### Which of the crystals of space group P4/nmm has the wanted elastic constant C13

The task is to find, among 13 crystals of space group P4/nmm, a crystal with an elastic constant C13 of 28.72 GPa, give or take 7.00 GPa. We compute the candidates one by one with PBE in VASP.

Earlier calculations provide the following values of mean nearest-neighbour distance for the candidates.

| candidate | mean nearest-neighbour distance (Å) |
|---|---|
| TaRuN | 2.14 |
| BeInP | 2.50 |
| SrTiN2 | 2.09 |
| NaMgSb | 3.01 |
| ZrSiSe | 2.69 |
| NaAgTe | 3.03 |
| NaLiTe | 2.93 |
| LaZnPO | 2.44 |
| InAlN2 | 2.05 |
| ZrCoP2 | 2.44 |
| ZrSiO | 2.25 |
| NaLaSO | 2.57 |
| TaNbN | 2.24 |

For crystals of space group P4/nmm, those with a larger mean nearest-neighbour distance mostly have a lower elastic constant C13. We use this to choose the next candidate.

1. The search begins with InAlN2. The result is 120.80 GPa.
2. This is too high, so we pick a crystal with a larger mean nearest-neighbour distance: NaLaSO, at 2.57 Å. It gives 32.94 GPa.

That matches 28.72 GPa. The search ends after two runs.